At which strain along [1-100] under uniaxial stress does the band gap of SiC (wurtzite) come to 3.54 eV, within 0.03 eV? We answer this with calculations using GLLB-SC in GPAW. All structures used here had first been relaxed with PBE. Only the settings -3, -2, -1 and 0 % were available for the calculations.

We start at 0 %, which gives 3.86 eV. Because the starting setting was already at the edge of the range, a result that is too high leaves the search with only one direction to move in. Trying -1 % next gives 3.73 eV.

A linear estimate from the last two runs puts the target near -2.5 %, so we run at -2 %, the closest setting available, and get 3.59 eV. The last step went the right way but not far enough, so we go further, to -3 %. It gives 3.46 eV. The results for -3 % and -2 %, two neighbouring settings, bracket the target of 3.54 eV, but each lies outside the tolerance. The nearest is the one for -2 %, which gives 3.59 eV. A straight line between the two results crosses the target at about -2.4 %.